Crystals that contain nitrogen and the search for a wanted minimum direct gap

This section searches 15 crystals that contain nitrogen for a minimum direct gap of 3.580 eV, with a tolerance of 0.200 eV. We compute the minimum direct gap of one candidate after another with PBE+rVV10L in VASP.

Each candidate comes with a known mean atomic mass, listed here.

| candidate | mean atomic mass (u) |
|---|---|
| GaN (wurtzite) | 41.87 |
| Ge3N4 (I-43d) | 39.13 |
| BN (P6_3/mmc) | 12.41 |
| Ti2N2O (Cmc2_1) | 27.95 |
| AlN (rock salt) | 20.49 |
| HfSi5N8 (I-4) | 30.78 |
| Si5GeN8 (F-43m) | 23.22 |
| HfSiGe4N8 (R3m) | 43.51 |
| Sc3InN4 (Pm-3m) | 38.21 |
| ScAlN2 (P3m1) | 24.99 |
| SrZn2N2 (P-3m1) | 49.28 |
| BN (zinc blende) | 12.41 |
| Hf2N2O (Cmc2_1) | 80.20 |
| Al3InN4 (Pm-3m) | 31.47 |
| GaN (zinc blende) | 41.87 |

The choice of the next candidate follows a trend seen in earlier results for crystals that contain nitrogen: a higher mean atomic mass mostly comes with a smaller minimum direct gap.

The first candidate is HfSi5N8, and its minimum direct gap comes out as 3.359 eV. Too low a value calls for a lower mean atomic mass. With 27.95 u, Ti2N2O fits, and its calculation yields 2.157 eV. Against the rule of thumb, the result for Ti2N2O moves away from the target. The mean atomic mass is thus only part of the picture, and we go on. Since the result falls short of the target, the next candidate has a lower mean atomic mass. We take BN (P6_3/mmc) (12.41 u) and find 3.733 eV. The result meets the target of 3.580 eV, so this crystal is the one sought.